The task was to find the share of Zn replaced by Al at which the lattice parameter c of Zn5Au (P-62m) reached 4.86 Å, within 0.02 Å. This was answered with calculations using PET-OMat-S in UPET 0.3.1. Only the settings 0, 3.33, 6.67 and 20 % were accessible to the calculations.

The first run, at 0 %, gave 4.67 Å. The opening run sat at one end of the range of settings, and its result was too low. That left settings on one side only, and the run at 6.67 % that followed gave 4.86 Å. This was close enough to the target, and we stopped the search at that point.